We need the share of Cd replaced by Ga that brings the maximum gap near the Fermi level of CdCN2 (R-3m) to 0.80 eV, within 0.07 eV. Runs are made with PBEsol in the unnamed code. We can run at 0, 6.25, 12.5 and 25 % and at no other setting.

We begin at 6.25 % and get 1.95 eV.

Too high, and one point cannot show the trend. Second run at 0 %: 2.28 eV.

The last two points, joined by a straight line, hit the target near 28.0 %. Next run: 25 %. Result: 0.78 eV.

This is within the tolerance. The search ends after three runs.